**Finding the thickness of a film with (100) faces at which ZrAg (P4/nmm) reaches a chosen surface energy**

Using GPAW 26.7.0 with PBEsol, several runs were made to find the thickness of a film with (100) faces at which ZrAg (P4/nmm) has a surface energy of 1.849 J/m², allowing a difference of 0.001 J/m². Calculations can only be carried out at the following settings: 3.4, 5.2, 6.9 and 8.6 Å.

At 8.6 Å, the first calculation gives 1.852 J/m². Since the first result was too high and it came from the setting at the very end of the range, the search had to move in the only direction left. This led to 5.2 Å, which gave 1.821 J/m². The results at 5.2 Å and 8.6 Å are on either side of the target. The next run is therefore at 6.9 Å, between them, and gives 1.849 J/m². Since this lies within the tolerance, no further runs are needed.